Among 11 crystals that contain silicon, a crystal with a minimum direct gap of 3.612 eV, within 0.100 eV, is sought. The candidates are calculated individually with vdW-DF-cx in SIESTA 5.4.2.

Each candidate is listed below together with its known mean atomic mass.

\begin{tabular}{lrr}
\hline
candidate & structure & mean atomic mass (u) \\
\hline
ZnSiO3 & Amm2 & 28.29 \\
Si2GeSn & P-4m2 & 61.88 \\
Mg2Si & antifluorite & 25.56 \\
MgSiN2 & I-42d & 20.10 \\
TiSiO4 & P2\_1/c & 23.32 \\
CdSiAs2 & I-42d & 72.58 \\
SnSiO4 & Cmmm & 35.13 \\
HfNiSi & half-Heusler & 88.42 \\
MgSiP2 & Pna2\_1 & 28.58 \\
HfSiO4 & P2\_1/c & 45.10 \\
SiO2 & P4\_2/mnm & 20.03 \\
\hline
\end{tabular}

Previous calculations on crystals that contain silicon show that a smaller minimum direct gap is mostly found together with a higher mean atomic mass. The next candidate is chosen with this in mind. SiO2 is calculated first. Its minimum direct gap is 5.029 eV. The result is too high, so a crystal with a higher mean atomic mass is taken next: HfSiO4, with a mean atomic mass of 45.10 u. It gives 3.067 eV. The straight line through the two most recent results reaches the target near a mean atomic mass of 38.14 u. SnSiO4, with 35.13 u, is the closest candidate left. Its result is 1.534 eV. The value for SnSiO4 runs counter to the rule of thumb, moving away from the target. Mean atomic mass is therefore not the sole guide, and further candidates are considered. Being too low, the last result points to a lower mean atomic mass. MgSiN2, with 20.10 u, is calculated next and gives 3.646 eV. With this result inside the tolerance, the crystal is identified and the search stops.